## Search among crystals that contain sulfur for a given band gap

Among 15 crystals that contain sulfur, we look for one with a band gap of 1.04 eV, to within 0.05 eV. Candidates are calculated one after another with LDA in Quantum ESPRESSO. Before these calculations, the structures were relaxed with r2SCAN+rVV10. The table below gives the known mean atomic mass of each candidate.

| candidate | structure | mean atomic mass (u) |
|---|---|---|
| GeS | Pnma | 52.34 |
| WMo3S8 | Imm2 | 60.68 |
| AlS | R-3m | 29.52 |
| Sn4Te2Se3S3 | Pm | 88.59 |
| ScGe2SbS5 | P3m1 | 52.48 |
| BS | R-3m | 21.44 |
| WS2 | Pa-3 | 82.65 |
| WSeS | Pm | 98.29 |
| Ge4Se3S | Cc | 69.94 |
| PdSiS3 | C2/m | 46.14 |
| W3Te5S | Cm | 135.73 |
| WS2 | CdI2 type | 82.65 |
| VPtS4 | P-3m1 | 62.38 |
| GeSnS2 | Pmc2_1 | 63.86 |
| Hf2TeS3 | P3m1 | 96.79 |

For crystals that contain sulfur, earlier results indicate that the band gap is mostly smaller where the mean atomic mass is higher. The choice of candidates follows this trend. Ge4Se3S is calculated first and gives 0.84 eV. The last result is too low, so the next candidate has a lower mean atomic mass: WMo3S8, with 60.68 u. It gives 0.86 eV. The value is below the target. The next candidate, GeS, has a lower mean atomic mass of 52.34 u and yields 1.00 eV. The tolerance is met, and the search ends with this crystal.